The aim of this series is to determine at which biaxial strain in the (001) plane the minimum direct gap of BaSn2PbO6 (Amm2) reaches 1.413 eV, within 0.020 eV. Calculations with PBE in Quantum ESPRESSO are used to answer this. It should be noted that results can be obtained only at -1.6, -0.8, +0.8 and +1.6 %.

The initial run was made at +0.8 % and produced 1.247 eV. This value is too low, and a single run does not show in which direction to proceed. A second run was therefore made at -1.6 %, giving 1.498 eV. On a straight-line estimate through the last two results, the target lies at about -0.79 %. The next run was therefore made at -0.8 %, the nearest possible setting, and gave 1.423 eV. At -0.8 %, the result of 1.423 eV lies within the tolerance, and the search was concluded after three runs.

The table below gives the complete record of runs, arranged in the order in which they were made.

| strain (%) | minimum direct gap (eV) |
|---|---|
| 0.8 | 1.247 |
| -1.6 | 1.498 |
| -0.8 | 1.423 |